The strain along [110] under uniaxial stress is varied until the transverse strain of Al (fcc), calculated with PBEsol in the unnamed code, lies within 0.02 % of 0.11 %. Calculations are available only at -1, -0.5, +0.5 and +1 %.

At +1 %, the first run gives -0.22 %. -0.5 % comes next and gives 0.10 %. It was chosen because the value so far is too low and a crystal that is stretched in one direction usually shrinks across it. That lies close enough to the target of 0.11 %, and the search stops here.